Calculations with PBEsol in VASP were used to find the pressure giving LaAlGe (I4_1md) a density of 5.827 g/cm³, within 0.005 g/cm³. No runs were possible between or beyond the listed settings, which were 0, 0.5, 1 and 1.5 GPa.

The run at 0 GPa came first and gave 5.791 g/cm³. The value so far was too low. Since pressure raises the density, the next run used 0.5 GPa, which gave 5.829 g/cm³. With this the target was reached within the tolerance. The search took two runs in total. By interpolation, 5.827 g/cm³ itself corresponded to about 0.474 GPa.